**Which share of S replaced by Se gives PtS2 (single layer) the wanted lattice parameter a?**

For PtS2 (single layer), the task is to find the share of S replaced by Se at which the lattice parameter a comes to 3.54 Å, give or take 0.01 Å. The runs were done with PBEsol in GPAW. Since the calculations can only be done at 0, 25, 50, 75 and 100 %, the question really comes down to which of these settings gets closest.

Starting at 100 %, the value is 3.70 Å.

Starting at an extreme setting has a useful consequence here: the value was too high, so every remaining candidate lies on the same side. The next run used 75 % and returned 3.65 Å.

From the last two runs, a linear estimate gives about 20 %. Taking the nearest available setting, 25 %, the result is 3.57 Å.

Drawing a straight line through the last two results puts the target at roughly 6 %. The closest setting I could use is 0 %, and it gives 3.53 Å.

Since this is within the tolerance, the search is finished, with four runs in total.